## Picking out a crystal with the right degree of spin polarisation near the Fermi level from crystals that contain nitrogen

Our goal is a crystal with a degree of spin polarisation near the Fermi level of 23.89 %, within 0.60 %, chosen from 8 crystals that contain nitrogen. The calculations use LDA in SIESTA, and we run them for one candidate at a time. The atomic positions and cell shapes come from an earlier relaxation with r2SCAN. We already know the mean atomic mass of every candidate. It is shown in the table below.

```
candidate	mean atomic mass (u)
Ti4CrN5 (I4/m)	31.35
Zr4CrN5 (I4/m)	48.69
Ti3VN4 (Pm-3m)	31.32
ZrTi2VN4 (C2/m)	36.74
Hf2Cr3CN4 (R-3m)	58.10
Nb2CrCN2 (Imm2)	46.31
Mn2N (P-31m)	41.29
Hf4CrN5 (I4/m)	83.60
```

When we choose among the candidates, a pattern from earlier results helps. In crystals that contain nitrogen, those with a higher mean atomic mass mostly also have a higher degree of spin polarisation near the Fermi level. To begin, we calculate Nb2CrCN2 and obtain a degree of spin polarisation near the Fermi level of 21.86 %. Too low. So the next pick has a higher mean atomic mass. Zr4CrN5, with 48.69 u, gives 23.72 %. That is within the tolerance, which means we have found the crystal we wanted.